## Which share of Cd replaced by Mg gives CdTe (zinc blende) the wanted mean nearest-neighbour distance

We look for the share of Cd replaced by Mg that brings the mean nearest-neighbour distance of CdTe (zinc blende) to 2.802 Å (tolerance 0.002 Å), calculating with r2SCAN in VASP 6.6.1. Runs are restricted to 0, 25, 50, 75 and 100 %, and no other settings can be requested.

Starting at 100 %, the result is 2.797 Å.

Since the first run already sat at the end of the range and fell short of the target, only settings on one side are left. Next is 75 %: 2.802 Å.

The result lies within the tolerance, and the search ends after two runs.